The target is a Debye temperature of 791 K, within 20 K. There are 12 crystals of space group Cm to choose from. Each is calculated in turn with PET-OMat-S in UPET. The following table lists the candidates with their mean atomic mass, known beforehand.

| candidate | mean atomic mass (u) |
|---|---|
| Ga4In2AsN5 | 54 |
| Ti2VCr2N5 | 32 |
| Al6As5P | 47 |
| Al3In3P2N4 | 45 |
| Ga5BiSb4 | 104 |
| Al6PN5 | 22 |
| Ge2SnTe2Se | 100 |
| GaB4P5 | 27 |
| Al2GaP2N | 33 |
| Al2Ga2Sb3As | 79 |
| BaSr3Pb4 | 154 |
| W3Si5Ge | 85 |

For crystals of space group Cm, earlier results link the mean atomic mass and the Debye temperature. A higher mean atomic mass mostly means a lower Debye temperature. The choice of candidates follows this rule.

First, Al2GaP2N is calculated. The result is 543 K. This is too low, so the next candidate has a lower mean atomic mass: Al6PN5, with 22 u. It gives 787 K. The value fits the target within the tolerance. The search ends after two runs.